For Ga2O3 (C2/m), the biaxial strain in the (100) plane is sought at which the minimum direct gap equals 4.54 eV, with a tolerance of 0.01 eV. The values are obtained from calculations with B3PW91 in VASP. The atomic positions and cell shapes were taken from earlier relaxations carried out with r2SCAN. The set of permitted settings comprises -2.4, -1.2, 0, +1.2 and +2.4 % and nothing beyond these.

At 0 %, the first run produces a value of 4.43 eV. This value is too low, and a single run does not indicate in which direction to proceed. A second run is therefore made at +1.2 %, giving 4.36 eV.

A linear estimate based on the last two results places the target near −1.9 %. The run is therefore made at −2.4 %, the closest available setting, and yields 4.54 eV. The value falls within the accepted tolerance, which brings the search to an end after three runs.